## Which of the crystals that contain cobalt has the maximum zone-centre phonon frequency without LO shift we are after

Here is the search for a maximum zone-centre phonon frequency without LO shift of 212 cm⁻¹, within 8 cm⁻¹, among 10 crystals that contain cobalt. Each candidate was calculated in turn with PET-OMat-S in UPET. Each candidate's mean atomic mass was known in advance:

| candidate | mean atomic mass (u) |
|---|---|
| Zr3CoNi4Si4 (Pm) | 57 |
| Co3Ni2IrRu2 (Pmmm) | 86 |
| Li3CoF6 (R-3) | 19 |
| Co5CuTe8 (F-43m) | 99 |
| TaAl4Co (R-3m) | 58 |
| CoPdSi2Ge2 (R-3m) | 61 |
| InCo3AgBi (P-6m2) | 101 |
| TiCoCu (Imma) | 57 |
| Fe2Co3Ni3 (R-3m) | 58 |
| CoNiCuMo (I-4m2) | 69 |

Among crystals that contain cobalt, a higher mean atomic mass has mostly gone with a lower maximum zone-centre phonon frequency without LO shift in earlier results. That steered which candidate I picked next.

Fe2Co3Ni3 came first and gave 247 cm⁻¹. Since the result was too high, I moved to a crystal with a higher mean atomic mass, CoNiCuMo (69 u), and got 259 cm⁻¹. The result for CoNiCuMo moved away from the target, against the rule of thumb, so the mean atomic mass is clearly not all that counts. To bring the value down, I chose Co3Ni2IrRu2, with a higher mean atomic mass of 86 u, and it gave 245 cm⁻¹. That is too high, so the next candidate needed a higher mean atomic mass: Co5CuTe8, with 99 u. It gave 234 cm⁻¹. Too high, so I picked InCo3AgBi, whose mean atomic mass of 101 u is higher. Its result was 211 cm⁻¹. Since this is within the tolerance, this crystal is the answer, found after five runs.